I ask at which pressure the density of AlInSbAs (R3m) reaches 4.892 g/cm³, within 0.009 g/cm³, and answer this with PBE calculations in VASP 6.6.1. The settings available to me were 0, 0.5, 1 and 2 GPa, and I have no results in between.

My first run, at 0 GPa, gives 4.708 g/cm³. At this point my result was too low. It is known that pressure raises the density, so the next setting I chose was 0.5 GPa, and it yielded 4.756 g/cm³. Drawing a straight line through the two most recent results, I place the target at about 1.92 GPa. The calculation at 2 GPa, the closest setting available, yields 4.890 g/cm³. This matches the target of 4.892 g/cm³ within the tolerance, so I stopped the search after three runs.